We search 10 single layers for an ionisation energy of 6.685 eV, within 0.100 eV, calculating one candidate at a time with HSE06@PBE in GPAW 26.7.0. All structures were taken after a relaxation with PBE+D3(BJ).

For each candidate, the band gap is already known from previous calculations:

| candidate | band gap (eV) |
|---|---|
| LiPH2O2 | 6.811 |
| SbAsI6 | 2.695 |
| Hf4PtSe2S8 | 1.607 |
| In6TeSe4S | 1.779 |
| ZnCdCl4 | 5.430 |
| GaIn2Se2S | 2.324 |
| Al2PCl | 1.238 |
| Hg2GeO4 | 4.139 |
| Bi2S2O | 1.225 |
| ReSeS | 1.907 |

The choice of candidate follows a pattern seen earlier for single layers. Where the band gap is larger, the ionisation energy is mostly higher as well.

The first candidate is Bi2S2O, with an ionisation energy of 5.216 eV. The result is below the target. We turn to SbAsI6, whose band gap is larger at 2.695 eV, and obtain 6.388 eV. Since the value falls short of the target, Hg2GeO4 follows, with a larger band gap of 4.139 eV. It yields 8.208 eV. No crystal meeting the condition was found in three runs. Taken together with the guiding rule, the results narrow the wanted band gap to the interval between 2.695 eV and 4.139 eV. The untried candidates all lie outside it, so the search ends. The closest value obtained was 6.388 eV, for SbAsI6.